Our task is to find the share of Li replaced by Ag for which the band gap of LiF (rock salt) comes to 8.910 eV, allowing a deviation of 0.500 eV. The calculations are done with PBEsol in FLEUR. Keep in mind that a different method, r2SCAN, was used to relax the crystal structures before these calculations were done. Keep in mind that the search is limited to the settings 0, 25, 50 and 100 %, because runs can only be carried out at these.

Our first calculation is at 100 %. The result is 0.000 eV. With the starting setting at one extreme and its result too low, the remaining options all lay in one direction. Following that direction, 25 % was run next and gave 0.771 eV.

We moved in the right direction but stopped short of the target. Going on to 0 % gives 9.244 eV. This meets the target within the tolerance, and the search stops here. All together, three runs were made.